The task: find the biaxial strain in the (0001) plane that gives Fe3Ni4Pt (R-3m) a volume per atom of 11.66 Å³, within 0.02 Å³. We calculate with PBEsol in VASP. Only a fixed set of settings is available: 0, +0.75, +1.5 and +2.25 %.

We begin with 0 %. This gives 11.41 Å³. Our current result is too low. Because stretching a crystal usually gives it more volume, we choose +0.75 % next. That run gives 11.53 Å³. The linear estimate from the last two runs is about +1.56 %. The nearest setting we can use is +1.5 %. The result is 11.65 Å³. This lies within the tolerance of the target, so the search ends.